Finding the pressure that gives Na2S (antifluorite) a chosen lattice thermal conductivity at 300 K

The question here is at which pressure the lattice thermal conductivity at 300 K of Na2S (antifluorite) reaches 9.26 W/(m K), to within 0.50 W/(m K). We answer it with PBEsol calculations in VASP. Any answer must be taken from the settings that can actually be run, which are 0, 2, 4 and 8 GPa.

We start at 0 GPa, which gives 6.05 W/(m K).
With the first run at the end of the available range and its result too low, the search can only move one way. Next is 4 GPa, which gives 11.56 W/(m K).
The linear estimate based on the last two results is about 2.3 GPa, so the next run is at 2 GPa, the nearest available setting. It gives 8.91 W/(m K).
That is close enough to the target of 9.26 W/(m K), and the search stops after three runs.